### Finding the pressure that gives TiWO5 (Pmn2_1) a target lattice parameter a

We determine the pressure at which the lattice parameter a of TiWO5 (Pmn2_1) reaches 3.711 Å within 0.003 Å, using PBEsol calculations in the unnamed code. We considered exclusively the values 0, 5, 10 and 15 GPa.

Starting from 0 GPa, the result is 3.779 Å. At this stage the result is too high. It is known that pressure usually shortens the lattice parameters. The search therefore moves to 5 GPa, which yields 3.754 Å. The linear estimate from the last two runs is about 13.6 GPa. At 15 GPa, nearest to it, the result is 3.712 Å. This lies within the tolerance of the target, so the search ends after three runs.